Which pressure gives Sb2TeS2 (I4/mmm) a volume per atom of 22.5 Å³, within 0.2 Å³? To find out, we ran PBEsol calculations in VASP at several settings. Only the settings 0, 2, 4 and 8 GPa were available for the runs.

At 0 GPa, the starting point, the result is 24.6 Å³. With the value too high, the choice of the next setting follows from the fact that pressure lowers the volume per atom. Accordingly, 2 GPa is tried next, and it yields 23.8 Å³. Based on a linear estimate through the last two runs, the target should lie at about 5.2 GPa. At 4 GPa, the nearest available setting, the result is 23.2 Å³. Drawing a straight line through the two most recent points gives roughly 6.3 GPa for the target. The closest setting we can use is 8 GPa, and it yields 22.1 Å³. The target of 22.5 Å³ lies between the results for 4 GPa and 8 GPa. These are neighbouring settings, and neither is within the tolerance, so the search stops without a match. Of the two, 8 GPa is closer, at 22.1 Å³. Drawing a straight line between the results, the target would be reached at about 6.5 GPa.